We sought the biaxial strain in the (001) plane at which the volume per atom of SnO2 (rutile) reaches 11.79 Å³, within 0.02 Å³, using r2SCAN calculations in VASP. Runs are available at -3, -2, -1 and 0 % and at no other settings.

At 0 %, the calculated value is 12.08 Å³. Because stretching a crystal usually gives it more volume, a result that is too high points towards -1 %. The calculation at that setting gives 11.93 Å³. A straight line through the last two runs reaches the target at about -1.9 %. The nearest available setting is -2 %, which gives 11.78 Å³. This meets the target within the tolerance, and the search is therefore complete.